The task is to find, among 13 bismuth-doped crystals, a crystal whose substitution energy is 7.3 eV, within 0.3 eV. Each candidate is calculated in turn with PET-OMat-S as implemented in UPET. As a starting point, the table below gives the distance to the site's neighbours of each candidate, taken from earlier calculations.

```
candidate  crystal structure                      defect  mean distance to neighbours (Å)
Cu2Sb                 P4/nmm  Bi-doped, cell of 24 atoms                             2.85
ReMoTe2S2               Imm2  Bi-doped, cell of 24 atoms                             2.86
La3SnO3                 C2/m  Bi-doped, cell of 28 atoms                             3.87
CdHg2Te3                P3m1  Bi-doped, cell of 24 atoms                             2.86
Zn3SeS2                 P3m1  Bi-doped, cell of 24 atoms                             2.64
MgMn2Te3               P-3m1  Bi-doped, cell of 36 atoms                             3.20
ScAuSn          half-Heusler  Bi-doped, cell of 24 atoms                             2.91
Zr3HfN4                 Cmmm  Bi-doped, cell of 32 atoms                             2.42
Si2Ge3Sn               I-4m2  Bi-doped, cell of 30 atoms                             2.75
Si2Ge2SnC               P3m1  Bi-doped, cell of 24 atoms                             2.48
ZrTi3N4                 Cmmm  Bi-doped, cell of 32 atoms                             2.35
Ti2VCN2                P-3m1  Bi-doped, cell of 24 atoms                             2.31
FeNi3             Cu3Au type  Bi-doped, cell of 32 atoms                             2.64
```

Earlier results for bismuth-doped crystals show that those with a larger distance to the site's neighbours mostly have a lower substitution energy. This tendency guides the choice among the candidates.

1. For Bi-doped MgMn2Te3, the first candidate, the substitution energy comes out as 0.6 eV.
2. The value falls short of the target, so we turn to a smaller distance to the site's neighbours and calculate Bi-doped Ti2VCN2 (2.31 Å), which yields 7.4 eV.

This crystal matches the target of 7.3 eV within the tolerance and is the one that was looked for.